**A crystal of the required degree of spin polarisation near the Fermi level among crystals that contain cobalt**

Out of 10 crystals that contain cobalt, the aim was to find one with a degree of spin polarisation near the Fermi level of 102.67 %, allowing 4.00 %. Candidates were calculated one after another with RPBE in the unnamed plane-wave code. For every candidate, the mean atomic mass had been known beforehand. The table below gave it.

```
candidate            mean atomic mass (u)
CoMo (CsCl type)                    77.44
CrCo2Si (Heusler)                   49.49
CoMo (R-3m)                         77.44
VCo2Si (Heusler)                    49.22
CoMo (P4/mmm)                       77.44
Zr3Co3SiGe2 (P-6)                   69.31
Li2Co3Ni3C2 (P-4m2)                 39.08
Ba2CoMoO6 (Fm-3m)                   52.55
Hf3Co3SiGe2 (P-6)                   98.40
TiAlCo2 (P4/mmm)                    48.18
```

For crystals that contain cobalt, earlier results indicated that a higher mean atomic mass mostly went with a lower degree of spin polarisation near the Fermi level. We used this to choose among the candidates.

The search started with Hf3Co3SiGe2. Its degree of spin polarisation near the Fermi level was 12.36 %. Since the value was below the target, the search moved to a lower mean atomic mass with Ba2CoMoO6, at 52.55 u, which gave 100.00 %. This crystal met the target within the tolerance, and the search ended after two runs.